This search looks for the biaxial strain in the (001) plane that gives FePt3 (P4/mmm) a volume per atom of 14.258 Å³, within 0.008 Å³. All runs use MEAM in LAMMPS 22 Jul 2025. Runs can only be done at the following settings: 0, +0.75, +1.5 and +2.25 %.

At 0 %, the first calculation gives 14.200 Å³.

The value so far is too low. Since stretching a crystal usually gives it more volume, the next setting to try is +0.75 %, and it gives 14.260 Å³.

With that, the result is inside the tolerance and no further runs are needed.

If we interpolate between the runs, the value would be exactly 14.258 Å³ at about +0.725 %.